Finding the pressure that gives HfVO4 (Cmmm) the wanted lattice parameter a

This page tracks a search: what pressure brings the lattice parameter a of HfVO4 (Cmmm) to 6.546 Å, to within 0.004 Å? The calculations use PET-OMat-S in UPET. The workflow accepts only 0, 2, 4 and 8 GPa as settings, so the answer has to come from this list.

At 0 GPa, the first calculation yields 6.591 Å. With the value too high, we turn to 2 GPa, because pressure usually shortens the lattice parameters. This run gives 6.568 Å. Fitting a straight line to the last two runs puts the target near 3.9 GPa. We take 4 GPa, the closest setting, which yields 6.547 Å. That is within the tolerance, so no further runs are needed.